The target was an effective electron mass of 0.33 mₑ, within 0.01 mₑ, and the candidates were 12 crystals that contain gallium. I calculated them one at a time with optB88-vdW in CP2K 2026.2. All structures had been relaxed with PBE first, and the calculations here were done on those. The table below lists the band gap of each candidate, taken from earlier calculations.

```
candidate	structure	band gap (eV)
Al2GaInO6	R3	2.88
GaInBN3	P3m1	0.77
K3GaP2	C2/c	1.16
AlGaPN	I2_12_12_1	1.76
ScGaBN3	P3m1	2.34
AlGaBN3	P3m1	3.14
Al2GaB2N5	R3m	3.06
GaInO3	R32	1.35
Sc2Ga2InN5	R-3m	0.97
Al2Ga2PN3	Fmm2	1.16
Sc2Al2GaInN6	C2	1.79
Al3Ga3As5N	Pmm2	0.48
```

Among crystals that contain gallium, earlier results showed band gap and effective electron mass mostly rising together: a larger band gap usually meant a larger effective electron mass. This guided the choice.

I started with GaInBN3, which gave 0.16 mₑ. The result fell short, so the next pick was Sc2Al2GaInN6, which has a larger band gap (1.79 eV). That gave 0.57 mₑ. That was too high, so I took a crystal with a smaller band gap next: Sc2Ga2InN5, with a band gap of 0.97 eV. It gave 0.33 mₑ. That matched the target of 0.33 mₑ within the tolerance, which made this crystal the answer.